The lattice parameter c of CdZnS2 (P3m1) as a function of share of S replaced by I

At what share of S replaced by I is the lattice parameter c of CdZnS2 (P3m1) equal to 7.12 Å, within 0.03 Å? We settle this with LDA calculations in SIESTA. Only the settings 0, 5.56, 12.5 and 25 % can actually be computed here.

The first run, at 0 %, gives 6.48 Å. We started at the edge of the range and landed too low. From here the search can only go one way, so we try 5.56 %. This gives 6.51 Å. Still short of the target, so we push on to 25 %, which gives 7.14 Å. This is within tolerance: 7.14 Å at 25 %, found in three runs. If we interpolate between the runs, the value hits 7.12 Å exactly at roughly 24.38 %.